Calculations with PBE in VASP are used to locate the biaxial strain in the (010) plane at which Al2InN3 (Cm) has a mean nearest-neighbour distance of 1.950 Å, within 0.002 Å. Calculations are available only at -2.4, -1.2, 0, +1.2 and +2.4 %.

The first run, at 0 %, gives 1.944 Å. It is known that stretching a crystal usually moves its atoms apart. Given a result that is too low, the search continued with +1.2 %, which gave 1.954 Å. The neighbouring settings 0 % and +1.2 % give results on either side of 1.950 Å, both outside the tolerance. No setting in the search satisfies it. The best available is +1.2 %, with 1.954 Å, while a linear estimate puts the target at about +0.7 %.